Here we look for a strain along [110] under uniaxial stress that brings the volume per atom of Ba2ZrHfO6 (Fm-3m) to 15.25 Å³. The tolerance is 0.02 Å³. The runs use PBE in VASP 6.6.1. Pick from -1.5, 0, +1.5 and +3 %. Those are the only settings we can run.

Our first setting is 0 %. It gives 15.01 Å³. With the value too low, we look to what we know: stretching a crystal usually gives it more volume. This points to +3 %, which gives 15.25 Å³. This is close enough to the target of 15.25 Å³, and we stop after two runs.